Search among crystals of space group Pmn2_1 that contain selenium for a specified band gap

This search concerns 12 crystals of space group Pmn2_1 that contain selenium, of which one with a band gap within 0.09 eV of 0.56 eV is to be found. Each candidate is evaluated separately in VASP 6.6.1 with r2SCAN. Values of formation energy from earlier calculations are given for all candidates in the following table.

\begin{tabular}{lr}
\hline
candidate & formation energy (eV/atom) \\
\hline
Mg2GaAgSe4 & -1.0010 \\
Ag3PSe4 & -0.1597 \\
TiNbSe4 & -0.9881 \\
InAgSe2 & -0.4646 \\
FeTeSe & -0.1732 \\
ZnCu2GeSe2S2 & -0.5045 \\
Ag3AsSe4 & -0.1133 \\
CuAgSb2Se4 & -0.2331 \\
Zn2SeS & -0.9046 \\
Bi2Se2IBr & -0.6199 \\
Zn2TeSe & -0.6783 \\
CdSeO4 & -0.9993 \\
\hline
\end{tabular}

For crystals of space group Pmn2_1 that contain selenium, earlier results indicate that the band gap is mostly smaller where the formation energy is higher. The candidates are chosen on this basis.

Mg2GaAgSe4 was calculated first and yielded 2.06 eV. As the last result is too high, InAgSe2, with a higher formation energy (−0.4646 eV/atom), was calculated next and gave 0.00 eV. A straight line through the last two results put the target at a formation energy of about −0.6104 eV/atom. Of the remaining candidates, Bi2Se2IBr came nearest (−0.6199 eV/atom) and gave 1.81 eV. A linear estimate from the last two points places the target near a formation energy of −0.5126 eV/atom. The closest remaining candidate is ZnCu2GeSe2S2, at −0.5045 eV/atom, which yielded 0.64 eV. The result lies within the tolerance, and the crystal is taken as the one that was looked for.